### Choosing the strain along [1-100] under uniaxial stress at which GaAlN2 (P3m1) attains a required mean nearest-neighbour distance

We want the strain along [1-100] under uniaxial stress at which GaAlN2 (P3m1) has a mean nearest-neighbour distance of 1.9284 Å, within 0.0006 Å. To find it, runs are made with PBE in VASP. The choice of settings is limited to -2, -1, 0, +1 and +2 %, and no further values can be calculated.

The search starts at 0 %. The result there is 1.9248 Å.

The current value is too low. It is known that stretching a crystal usually moves its atoms apart, so the appropriate next step is +2 %, for which the value is 1.9285 Å. The result falls within the tolerance, so no further runs are needed. In all, two runs were made.